The question now is at which pressure the maximum zone-centre phonon frequency without LO shift of Bi2SeO2 (I4/mmm) reaches 425.42 cm⁻¹, to within 1.00 cm⁻¹. I answer it with PBE calculations in Quantum ESPRESSO. For this question I work with the settings 0, 1.5, 3 and 4.5 GPa only, because those are the ones at which a run can be done.

Starting at 0 GPa, I find 415.81 cm⁻¹. My first run used a setting at one end of the range, and the value came out too low. That leaves settings on one side only, so I try 3 GPa next, which gives 433.46 cm⁻¹. Drawing a straight line through the last two results, I expect the target near 1.6 GPa. I take the closest available setting, 1.5 GPa, and get 424.95 cm⁻¹. That meets the target 425.42 cm⁻¹ within the tolerance, and I stop.